Search among 15 crystals of space group Pmm2 for a bulk modulus of 189.1 GPa, within 4.0 GPa. Each bulk modulus is calculated separately, with PET-MAD-S 1.6+D3(BJ) in UPET 0.3.1.

Each candidate has a known volume per atom from earlier work. The values are these:

```
candidate       volume per atom (Å³)
Ti2PdPtSiGe                    16.78
YSc3In2N6                      12.20
AlGaIn2P4                      22.59
Ti2BrN2Cl                      17.39
Mg3CdTe2SeS                    28.83
Ga3In3Sb2As2P2                 26.19
In4SbAsP2                      28.07
Al4SbAsP2                      22.82
Mg2Cd2Te2SeS                   29.28
MgCd3Te2SeS                    29.80
AlGaIn2As4                     25.14
AlGaIn2Sb4                     31.49
Al6Sb2As3P                     24.19
In6Sb2As3P                     29.52
Zn2Cd2SeS3                     22.74
```

In crystals of space group Pmm2, the bulk modulus is mostly lower where the volume per atom is larger. Earlier results show this, and we use it to choose. Start with In6Sb2As3P. Result: 54.5 GPa. The last result is too low. So a crystal with a smaller volume per atom is next: Ti2PdPtSiGe, with 16.78 Å³. It gives 155.3 GPa. A straight line through the last two results puts the target at a volume per atom of about 12.51 Å³. Of the candidates left, YSc3In2N6 comes nearest, at 12.20 Å³. It gives 190.1 GPa. That is close enough to 189.1 GPa. This crystal is the answer.